Search among crystals that contain palladium for a specified maximum zone-centre phonon frequency without LO shift

Using SIESTA with revPBE, the maximum zone-centre phonon frequency without LO shift is calculated for candidates from 11 crystals that contain palladium, one at a time, until one reaches 388 cm⁻¹ within 8 cm⁻¹. The volume per atom of each candidate is known from earlier calculations and is listed below.

```
candidate	structure	volume per atom (Å³)
AgPdSn8	C222	26.760
Pd3Sn	Cu3Au type	16.941
PdPt	P4/mmm	15.612
LiPd3	Cu3Au type	14.965
Al2CdPd	Heusler	17.282
Ni3Pd2RuSi3	Amm2	12.857
MgPd3	Cu3Au type	16.028
LiAl2Pd	Heusler	14.562
ZnAl2Pd	Heusler	15.327
AuPd3	Cu3Au type	16.322
Al2AgPd	Heusler	15.814
```

For crystals that contain palladium, previous results indicate that the maximum zone-centre phonon frequency without LO shift is mostly lower where the volume per atom is larger, and the search makes use of this. Pd3Sn is taken first, and its maximum zone-centre phonon frequency without LO shift is 181 cm⁻¹. Since the result is below the target, Ni3Pd2RuSi3 is chosen next for its smaller volume per atom of 12.857 Å³. Its result is 387 cm⁻¹. This crystal is therefore the one being looked for.